**The mean nearest-neighbour distance of crystals of space group F-43m and a search for a set value**

Which of 10 crystals of space group F-43m has a mean nearest-neighbour distance of 2.636 Å, within 0.020 Å? The mean nearest-neighbour distance is calculated with SevenNet-0 in SevenNet 0.13.0, one candidate at a time.

The following table gives the known mean atomic mass for every candidate.

```json
[
  {"candidate": "TaMnAlRu", "mean atomic mass (u)": 90.98},
  {"candidate": "KSrZrBiO6", "mean atomic mass (u)": 52.29},
  {"candidate": "ScHfCo4", "mean atomic mass (u)": 76.53},
  {"candidate": "AlAgRhRu", "mean atomic mass (u)": 84.71},
  {"candidate": "GaInSb2", "mean atomic mass (u)": 107.02},
  {"candidate": "ReTeS", "mean atomic mass (u)": 115.29},
  {"candidate": "KEuHfNbO6", "mean atomic mass (u)": 55.84},
  {"candidate": "BaCaFeH6", "mean atomic mass (u)": 26.59},
  {"candidate": "CrFeCoGe", "mean atomic mass (u)": 59.85},
  {"candidate": "GaMo4S8", "mean atomic mass (u)": 54.62}
]
```

Guide for the search: in earlier results for crystals of space group F-43m, a higher mean atomic mass mostly came with a larger mean nearest-neighbour distance. Starting with KEuHfNbO6, the mean nearest-neighbour distance comes out as 2.201 Å. Below the target: the next choice is GaInSb2, with a higher mean atomic mass of 107.02 u, giving 2.762 Å. The linear estimate from the last two results places the target near a mean atomic mass of 95.53 u. The closest candidate left is TaMnAlRu (90.98 u), which yields 2.643 Å. That meets the tolerance. The search ends here after three runs.